We search 13 crystals with the half-Heusler structure for one with a Debye temperature of 225.8 K (to within 10.0 K), calculating candidates one by one with MACE-MPA-0 in MACE 0.3.16. The table below lists the mean nearest-neighbour distance for every candidate, taken from earlier calculations.

\begin{tabular}{lr}
\hline
candidate & mean nearest-neighbour distance (Å) \\
\hline
VRuSi & 2.49 \\
HfPtSi & 2.64 \\
LiInSn & 2.93 \\
LuAuSn & 2.88 \\
YPdBi & 2.91 \\
TiNiGe & 2.45 \\
TiRuTe & 2.67 \\
LiTbBi & 2.88 \\
CoPtSi & 2.43 \\
DyPtBi & 2.91 \\
NiReGe & 2.44 \\
NbRuSi & 2.59 \\
VCoSi & 2.37 \\
\hline
\end{tabular}

In earlier results for crystals with the half-Heusler structure, candidates with a larger mean nearest-neighbour distance were mostly those with a lower Debye temperature. This informs which one we try next.

Starting with NbRuSi, we obtain a Debye temperature of 451.1 K.

To bring the value down, the search moves to a larger mean nearest-neighbour distance and takes LiInSn (2.93 Å), which gives 150.8 K.

The result is below the target. Next is LuAuSn, with a smaller mean nearest-neighbour distance of 2.88 Å, giving 220.4 K.

The target is met by LuAuSn, with 220.4 K, after three runs.